We search among 8 crystals of two elements for one with a volume per atom of 13.63 Å³ within 0.60 Å³, computing one candidate after the other with PBE in GPAW 26.7.0.

The table below lists the known mean atomic mass of each candidate.

| candidate | structure | mean atomic mass (u) |
|---|---|---|
| InAs | wurtzite | 95 |
| PbS | rock salt | 120 |
| YbB6 | Pm-3m | 34 |
| InAs | zinc blende | 95 |
| PdTe | NiAs type | 117 |
| HgTe | zinc blende | 164 |
| PrO | rock salt | 78 |
| ZrO | P4/mmm | 54 |

Earlier results on crystals of two elements guide the search. In that group, crystals whose mean atomic mass is higher mostly have a larger volume per atom. A first calculation for PdTe yields 21.96 Å³. We need a lower mean atomic mass and take PrO, with 78 u. It returns 15.69 Å³. A straight line through the last two results places the target at a mean atomic mass of about 65 u. Among the remaining candidates, ZrO comes nearest, with 54 u, and gives 15.56 Å³. The value lies above the target, so the next candidate has a lower mean atomic mass: YbB6 at 34 u, giving 10.01 Å³. To meet the target of 13.63 Å³, the wanted crystal should have a mean atomic mass between 34 u and 54 u, as the rule and the results so far indicate. No candidate that remains untried lies there. The search ends with ZrO nearest, at 15.56 Å³.